Among 13 crystals that contain germanium, the search looks for one whose formation energy comes to −0.24 eV/atom, give or take 0.03 eV/atom, calculating candidates one by one with MACE-MPA-0 in MACE. What earlier calculations tell us about the volume per atom of the candidates is summarised in this table.

| candidate | structure | volume per atom (Å³) |
|---|---|---|
| Mn5NiGeSn | Amm2 | 13.32 |
| Ge2Sn2TeSe3 | Cm | 27.30 |
| Ge2TeSe | R-3m | 24.72 |
| Si3Ge4Sn | P-4m2 | 23.33 |
| ZnCu2GeSe2S2 | C2 | 20.79 |
| PtGe | zinc blende | 21.81 |
| Ge4SnPb | P2_1 | 27.93 |
| Si9Ge | I-4m2 | 20.68 |
| NiPd3Pt2Si2Ge | Pm | 14.33 |
| Ge7Sn5 | Cm | 28.24 |
| Cu2GeSe3 | Imm2 | 22.21 |
| Zr2HfGeO8 | I-42m | 11.26 |
| Cu2GeO2 | C2/c | 13.34 |

In earlier calculations on crystals that contain germanium, a larger volume per atom has mostly been accompanied by a higher formation energy, which gives the search a sensible direction. To start with, Si3Ge4Sn is calculated and gives 0.06 eV/atom. The value lies above the target. A smaller volume per atom is needed, and ZnCu2GeSe2S2, with 20.79 Å³, gives −0.41 eV/atom. Following a straight line through the last two points leads to a volume per atom of about 21.71 Å³. The best match left is PtGe, with 21.81 Å³, and the calculation returns −0.22 eV/atom. This is within the tolerance of the target value, so this crystal is the answer.